A crystal with a work function of 4.08 eV, within a tolerance of 0.02 eV, is sought among 9 films that contain magnesium. Calculations are performed one crystal at a time, with PBEsol in VASP 6.6.1. For each candidate, the mean nearest-neighbour distance has been obtained in earlier calculations. These values are listed here.

| candidate | crystal structure | film | mean nearest-neighbour distance (Å) |
|---|---|---|---|
| Mg3Bi(111) | Cu3Au type | 7.9 Å | 3.177 |
| MgPb(001) | Pmma | 21.4 Å | 3.175 |
| MgAl2Si2(11-20) | – | 8 Å, Al at the surface | 2.540 |
| MgAg(10-10) | R-3m | 5.2 Å | 2.744 |
| MgAl2(10-11) | P-3m1 | 10.1 Å | 2.833 |
| Mg2Au3(0001) | P-3m1 | 11.2 Å | 2.694 |
| Mg2ZnNiSn2(11-20) | R3m | 8.7 Å | 2.579 |
| Mg2AgPt(110) | P4/mmm | 8.8 Å | 2.693 |
| MgInPtSi(10-10) | – | 7 Å, In at the surface | 2.556 |

Earlier results for films that contain magnesium show that those with a larger mean nearest-neighbour distance mostly have a smaller work function. This is used to guide the choice of candidates.

The search begins with MgAl2(10-11), giving 3.87 eV. To bring the value up, the next pick had a smaller mean nearest-neighbour distance. It was Mg2ZnNiSn2(11-20), whose mean nearest-neighbour distance was 2.579 Å, and the result was 4.11 eV. As the last result is too high, Mg2AgPt(110), with a larger mean nearest-neighbour distance (2.693 Å), was calculated next and gave 4.08 eV. The value falls within the tolerance, so the search was stopped at this crystal.